Among 10 crystals that contain antimony, we look for one whose density of states near the Fermi level lies within 0.01 states/eV per atom of 0.37 states/eV per atom. The calculations use the unnamed code at the PBE+D3(BJ) level, one candidate at a time.

The mean atomic mass of each candidate is already known and is listed below.

\begin{tabular}{lrr}
\hline
candidate & structure & mean atomic mass (u) \\
\hline
HgPtSb3 & I4mm & 152.2 \\
B4SbN3 & Pmm2 & 25.9 \\
GaSbTe3 & C2/m & 114.9 \\
InSbTe3 & C2/m & 123.9 \\
CdSnSbI & Pmmn & 119.9 \\
NbSbS4 & P2/m & 57.2 \\
NbSbTe4 & P-6m2 & 120.8 \\
PtSb2 & P-3m1 & 146.2 \\
CdPtSb3 & I4mm & 134.6 \\
SiSnSb2 & R3m & 97.6 \\
\hline
\end{tabular}

The search draws on a trend seen in earlier results for crystals that contain antimony, where a higher mean atomic mass mostly comes with a higher density of states near the Fermi level.

First, SiSnSb2 is calculated, giving 0.18 states/eV per atom.

As the value falls short of the target, a crystal with a higher mean atomic mass is chosen next. This is CdPtSb3, at 134.6 u, and the result is 0.50 states/eV per atom.

A straight line through the last two results puts the target at a mean atomic mass of about 119.6 u. Of the remaining candidates, CdSnSbI comes closest (119.9 u), and it gives 0.36 states/eV per atom.

That matches the target within the tolerance, and the search stops.